A target density of states near the Fermi level among crystals that contain niobium

Task: among 9 crystals that contain niobium, find one whose density of states near the Fermi level is 0.65 states/eV per atom, within 0.02 states/eV per atom. Candidates are computed one after another. We use PBEsol in CP2K. Before these calculations, the structures had been relaxed with rev-vdW-DF2. We already know the mean atomic mass of every candidate. The table lists these values.

| candidate | structure | mean atomic mass (u) |
|---|---|---|
| Nb2Te2SeS | P3m1 | 92.01 |
| NbWSe4 | P-6m2 | 98.77 |
| NbReSe2S2 | P3m1 | 83.53 |
| NbWS4 | P-6m2 | 67.50 |
| NbReTe2S2 | P-6m2 | 99.74 |
| NbSi3Ge2C2 | P3m1 | 43.31 |
| NbPtS4 | P2/m | 69.37 |
| NbVTe2Se2 | P-6m2 | 92.83 |
| ZrNbVS6 | P3m1 | 47.49 |

The choice rests on earlier results for crystals that contain niobium. There, a higher mean atomic mass mostly comes with a higher density of states near the Fermi level.

The first candidate is NbReTe2S2. Its density of states near the Fermi level comes out as 1.02 states/eV per atom. The value is too high. We choose NbWS4, whose mean atomic mass is lower, at 67.50 u. It returns 0.42 states/eV per atom. The last two results define a straight line. It reaches the target at a mean atomic mass of roughly 79.86 u. The nearest candidate left is NbReSe2S2, at 83.53 u, which gives 0.78 states/eV per atom. A linear estimate asks for a mean atomic mass of about 77.74 u. Of the remaining crystals, NbPtS4 is nearest, with 69.37 u. This gives 0.58 states/eV per atom. The search is complete, with no crystal found. The bounds on the mean atomic mass are 69.37 u and 83.53 u. They come from the results so far together with the guiding rule. Every untried candidate lies outside them. The closest result belongs to NbPtS4, at 0.58 states/eV per atom.